One of 8 crystals of space group Cm is wanted whose volume per atom is 15.54 Å³ within 0.60 Å³. The volume per atom comes from PBEsol runs in VASP, one crystal per run. The candidates and their known mean atomic mass:

```
candidate    mean atomic mass (u)
CoNiSiS4                     39.1
Ga2SbN                       68.8
Ca2Si2P3Br3                  46.9
Al3Ga2InN6                   34.9
Hg5PbSe4S2                  132.5
LiGaSeS                      46.9
Nb3Si3C5                     38.5
Mn2TeSe                      79.1
```

Earlier results for crystals of space group Cm show that those with a higher mean atomic mass mostly have a larger volume per atom. This guides the choice of candidates. We start with Al3Ga2InN6 and obtain 11.53 Å³. Below the target. Next is Ca2Si2P3Br3, whose mean atomic mass is higher at 46.9 u, with a result of 24.63 Å³. From the last two results, a linear estimate puts the target near a mean atomic mass of 38.6 u. The next candidate is therefore Nb3Si3C5, with 38.5 u. It gives 10.52 Å³. The linear estimate is a mean atomic mass of about 41.5 u. Of the remaining candidates, CoNiSiS4 comes closest with 39.1 u, and it gives 15.47 Å³. This crystal is the one sought, and the search ends here.